### Matching a required change in volume per atom within chlorine-doped crystals

Using PBEsol in VASP 6.6.1, we calculate the change in volume per atom of 9 chlorine-doped crystals in sequence until one reaches 1.3 % within 0.1 %.

Below, each candidate is given with its distance to the site's neighbours from prior calculations.

<table>
<tr><th>candidate</th><th>crystal structure</th><th>defect</th><th>mean distance to neighbours (Å)</th></tr>
<tr><td>Zr2HfTiO8</td><td>Pm</td><td>Cl-doped, cell of 24 atoms</td><td>2.54</td></tr>
<tr><td>Ta3Nb3B4C2</td><td>P-3m1</td><td>Cl-doped, cell of 36 atoms</td><td>2.55</td></tr>
<tr><td>Cd3Hg3Se4S2</td><td>P3m1</td><td>Cl-doped, cell of 36 atoms</td><td>2.87</td></tr>
<tr><td>Ca6Pb2SeN</td><td>Fm-3m</td><td>Cl-doped, cell of 40 atoms</td><td>2.76</td></tr>
<tr><td>CaCu2O3</td><td>Pmmn</td><td>Cl-doped, cell of 48 atoms</td><td>2.12</td></tr>
<tr><td>Pb4Se3S</td><td>P4/mmm</td><td>Cl-doped, cell of 32 atoms</td><td>3.13</td></tr>
<tr><td>HfTaB2</td><td>P4/mmm</td><td>Cl-doped, cell of 32 atoms</td><td>2.45</td></tr>
<tr><td>Mg4Te3Se</td><td>P-4m2</td><td>Cl-doped, cell of 32 atoms</td><td>2.67</td></tr>
<tr><td>ZnSe</td><td>wurtzite</td><td>Cl-doped, cell of 36 atoms</td><td>2.57</td></tr>
</table>

Guided by earlier results for chlorine-doped crystals, in which the change in volume per atom is mostly smaller where the distance to the site's neighbours is larger, the search proceeds accordingly.

Starting with Cl-doped Ta3Nb3B4C2, we obtain a change in volume per atom of 3.2 %. Too high: the next candidate needs a larger distance to the site's neighbours. Cl-doped Cd3Hg3Se4S2, at 2.87 Å, yields 0.9 %. Linear estimation gives a distance to the site's neighbours of about 2.81 Å for the target. Among the candidates left, Cl-doped Ca6Pb2SeN lies nearest at 2.76 Å, and its result is -1.3 %. The result for Cl-doped Ca6Pb2SeN moved away from the target, against the rule of thumb, so distance to the site's neighbours does not account for everything. Since the value lies below the target, we choose Cl-doped ZnSe, a crystal with a smaller distance to the site's neighbours (2.57 Å). It returns 1.3 %. The search concludes with this crystal, which matches the target.